**A crystal with a specified estimated Vickers hardness from among crystals of space group P-4m2**

To find a crystal among 10 crystals of space group P-4m2 with an estimated Vickers hardness of 4.13 GPa (within 1.00 GPa), candidates were calculated one after another at the PET-OMAD-S level using UPET.

From earlier calculations, the bulk modulus is available for all candidates. These values are listed below.

| candidate | bulk modulus (GPa) |
|---|---|
| GeC3 | 263 |
| Si7Ge | 85 |
| InB3P4 | 126 |
| SnC3 | 200 |
| InBSb2 | 62 |
| In2PN | 91 |
| GaAlSb2 | 48 |
| SiC3 | 271 |
| Ga2AsP | 71 |
| SiGe2C | 110 |

Earlier results for crystals of space group P-4m2 show that those with a higher bulk modulus mostly have a higher estimated Vickers hardness. This guides the choice among the candidates.

1. The first candidate is InB3P4, with a calculated estimated Vickers hardness of 11.09 GPa.
2. With the result above the target, we turned to Si7Ge, whose bulk modulus of 85 GPa is lower, and found 7.45 GPa.
3. On a linear estimate, the target should be met at a bulk modulus near 48 GPa. GaAlSb2, with a bulk modulus of 48 GPa, is the nearest of the remaining crystals and gives 4.19 GPa.

Since this lies within the tolerance, this crystal is the one that was looked for, and three runs were needed in all.